Screening of crystals that contain oxygen by Debye temperature

This entry records a search among 13 crystals that contain oxygen for one with a Debye temperature of 399 K, to within 10 K. Candidates are calculated one after another using SevenNet-0 in SevenNet. Earlier calculations provide the volume per atom for every candidate, as given in the following table.

| candidate | structure | volume per atom (Å³) |
|---|---|---|
| MgZn4O5 | R3m | 12.389 |
| Rb2CuAuO4 | Amm2 | 21.438 |
| LuScSi2O7 | C2/c | 12.289 |
| HfCd2SnO6 | R3 | 13.022 |
| Cs3KP2O6F2 | Pmn2_1 | 20.773 |
| Al3InO6 | Pc | 9.430 |
| YMn2O4 | C2/c | 13.446 |
| Sr2CuTeO6 | I4/m | 13.050 |
| LuScAlInO6 | R3 | 12.835 |
| Ba2LaVO6 | C2/m | 15.620 |
| Ba4Sn3PbO12 | Im-3m | 15.142 |
| CsKZnS2O6 | R3m | 16.024 |
| YNbO4 | Imm2 | 22.770 |

In earlier work on crystals that contain oxygen, crystals with a larger volume per atom have mostly shown a lower Debye temperature. The next candidate is chosen with this in mind.

For Rb2CuAuO4, the first candidate, the calculation gave 191 K.

The result falls short of the target. The next candidate is therefore Ba2LaVO6, whose volume per atom is smaller at 15.620 Å³. Its result was 282 K.

As the value is too low, the search moved to a smaller volume per atom, choosing MgZn4O5 (12.389 Å³). The calculation gave 406 K.

The result matches the target of 399 K, so this is the crystal that was looked for. The search took three runs.